### Finding a target Young's modulus among crystals of space group Fmm2 that contain silicon

We search among 13 crystals of space group Fmm2 that contain silicon for one with a Young's modulus of 352.3 GPa within 10.0 GPa, computing one candidate after the other with PET-OMAD-S in UPET.

We start from the formation energy of the candidates, which earlier calculations provide and the following table shows.

```
candidate    formation energy (eV/atom)
Zr3WSi2                         −0.6584
W3Si5Ge                         −0.3624
W3Si4Ge2                        −0.2861
Si3Ge2Sn2Pb                      0.1606
Si3Sn                            0.1897
NbWMoSi6                        −0.5332
Si2Ge4SnPb                       0.1545
V3WSi2                          −0.4437
SiGe2Sn2Pb3                      0.2192
Si2GeSn                          0.1696
W2MoSi4Ge2                      −0.3427
Si3Ge                            0.1098
Si2Ge2Sn3Pb                      0.1588
```

Earlier results for crystals of space group Fmm2 that contain silicon show that those with a higher formation energy mostly have a lower Young's modulus. We use this to guide the choice.

First we compute Si3Ge and find a Young's modulus of 87.0 GPa.

That is too low, so we take a crystal with a lower formation energy: NbWMoSi6, with −0.5332 eV/atom. It gives 346.4 GPa.

That matches the target 352.3 GPa within the tolerance, and the search stops at this crystal after two runs.